Screening crystals that contain silicon for a target minimum direct gap

Which of 11 crystals that contain silicon has a minimum direct gap of 1.582 eV, within 0.300 eV? The minimum direct gap is calculated for one candidate at a time with G0W0@PBE in VASP. Before these calculations, all structures had been relaxed with r2SCAN.

Known values of mean atomic mass for all candidates:

```
candidate	structure	mean atomic mass (u)
SiGe2	P3m1	57.8
Si2Sn	Imm2	58.3
Si2GeSnO8	C2	31.3
Si7Sn	P-4m2	39.4
SiO2	Fd-3m	20.0
Si2SnO6	C2	30.1
SiGeO4	F-43m	27.5
Si5SnC6	C2	27.6
Si2GeC	I-42d	35.2
SiO2	I-42d	20.0
Cd2SiGeO6	R3	42.2
```

Earlier results for crystals that contain silicon show that those with a higher mean atomic mass mostly have a smaller minimum direct gap. This guides the choice of candidates.

1. Starting with SiO2 (I-42d), the calculation gives 9.030 eV.
2. Too high. Moving to a higher mean atomic mass, the next choice is SiGe2 (57.8 u), which yields 1.387 eV.

With this crystal found, the search is complete after two runs.